For ScInCdO4 (R3m), the aim is a mean nearest-neighbour distance of 2.1174 Å, within 0.0030 Å. The pressure is varied, and each setting is calculated with SevenNet-0 in SevenNet. No settings other than 0, 2.5, 5, 7.5 and 10 GPa can be run.

At 0 GPa, the first calculation gives 2.1361 Å. Because pressure usually brings the atoms closer together, the search can respond to a value that is too high in a definite way. It continues with 5 GPa. That run gives 2.1097 Å. Fitting a straight line through the last two runs suggests about 3.5 GPa. At 2.5 GPa, the nearest available setting, the value is 2.1224 Å. Between 2.5 GPa and 5 GPa there is no further setting to try. The target of 2.1174 Å lies between their results, yet both miss the tolerance. The nearer result, 2.1224 Å, belongs to 2.5 GPa. A linear estimate puts the crossing at about 3.5 GPa.